**Setting the minimum direct gap of K2BrCl (P4/mmm) by adjusting the pressure**

We want the pressure at which K2BrCl (P4/mmm) has a minimum direct gap of 5.2 eV, give or take 0.1 eV, and find it with PBE in VASP. We can run calculations at 0, 1.5, 3 and 4.5 GPa and at no other settings.

The search begins with a run at 0 GPa, giving 4.6 eV.
The first setting tried sits at the edge of the range, and the result was too low. Only settings on one side are left to try. 3 GPa comes next and yields 5.0 eV.
A straight line through the last two runs reaches the target at about 4.5 GPa. The nearest available setting is 4.5 GPa, which gives 5.2 eV.
The result lies within the tolerance, which ends the search after three runs.